# Searching among crystals of space group Pnma for a crystal with a chosen formation energy

Calculations at the PBE+U level in VASP are used here to find, one by one, which of 13 crystals of space group Pnma has a formation energy of -2.137 eV/atom, within 0.090 eV/atom.

From earlier calculations, volume per atom is already known for each candidate:

<table>
<tr><th>candidate</th><th>volume per atom (Å³)</th></tr>
<tr><td>BaVTlO4</td><td>18.19</td></tr>
<tr><td>EuIBr</td><td>33.91</td></tr>
<tr><td>CrSO3F</td><td>15.38</td></tr>
<tr><td>CrCuSiO4</td><td>10.80</td></tr>
<tr><td>VCoAgO4</td><td>12.41</td></tr>
<tr><td>FeAgSiO4</td><td>11.87</td></tr>
<tr><td>DyVO3</td><td>11.64</td></tr>
<tr><td>BaGdZn</td><td>33.43</td></tr>
<tr><td>EuAl2Sb4</td><td>30.36</td></tr>
<tr><td>NaVCrO4</td><td>10.53</td></tr>
<tr><td>LiCrGeO4</td><td>10.61</td></tr>
<tr><td>NaVMnO4</td><td>13.02</td></tr>
<tr><td>Mn2TlO4</td><td>13.64</td></tr>
</table>

For crystals of space group Pnma, earlier results indicate that formation energy is mostly higher where volume per atom is larger. The search uses this to pick candidates.

For the first candidate, VCoAgO4, the formation energy comes out at -1.632 eV/atom. Since the result is above the target, NaVCrO4 is chosen next for its smaller volume per atom of 10.53 Å³. Its result is -2.376 eV/atom. From the last two results, a straight line points to a volume per atom of about 11.13 Å³. Closest to that is CrCuSiO4, with 10.80 Å³, which gives -2.200 eV/atom. This crystal is the one that was looked for, and the search ends here.